The strain along [0001] under uniaxial stress at which the density of TaAgO3 (R-3c) reaches 9.602 g/cm³, within 0.004 g/cm³, is sought. It is determined by calculations with LDA in SIESTA. Only the settings -1.5, -0.75, 0, +0.75 and +1.5 % can be used for runs.

At +1.5 %, a value of 9.562 g/cm³ is obtained. A value that is too low has been obtained up to this point. Given that stretching a crystal usually lowers its density, the next run is made at 0 %. The result is 9.604 g/cm³. The tolerance is met, and no further runs are needed. In all, two runs were made. Interpolation between the calculated points places exactly 9.602 g/cm³ at roughly +0.071 %.